Here we search for the pressure at which the density of Au2IO3 (R-3m) equals 10.24 g/cm³ to within 0.07 g/cm³, using PBEsol in SIESTA 5.4.2. The workflow supports runs at 0, 4, 8 and 12 GPa and at no other settings.

The starting point is 0 GPa, with a result of 9.29 g/cm³. The value so far is too low. Since pressure raises the density, the next setting to try is 4 GPa, which gave 9.78 g/cm³.

The linear estimate from the last two runs is about 7.8 GPa. The nearest setting we can use is 8 GPa, and it gives 10.22 g/cm³. That is inside the tolerance for a target of 10.24 g/cm³, so we stop after three runs.